For Al4SbAsP2 (Pmm2), the strain along [010] under uniaxial stress is sought at which the mean nearest-neighbour distance equals 2.4274 Å within a tolerance of 0.0008 Å. The calculations use PBEsol in Quantum ESPRESSO 7.5. At settings other than -2, -1, 0, +1 and +2 %, no runs could be done.

The search begins at +1 %, where the result is 2.4353 Å. It is known that stretching a crystal usually moves its atoms apart. With the current value too high, the search therefore moves to 0 %, where the result is 2.4323 Å. Drawing a straight line through the two most recent results gives an estimate of about −1.6 %. At the nearest available setting, −2 %, the value is 2.4222 Å. A straight line through the last two runs reaches the target at about −1.0 %. The nearest available setting is −1 %, which gives 2.4273 Å. This lies within the tolerance, and the search ends after four runs.

The following table records each run in the sequence in which it was made.

| strain (%) | mean nearest-neighbour distance (Å) |
|---|---|
| 1 | 2.4353 |
| 0 | 2.4323 |
| −2 | 2.4222 |
| −1 | 2.4273 |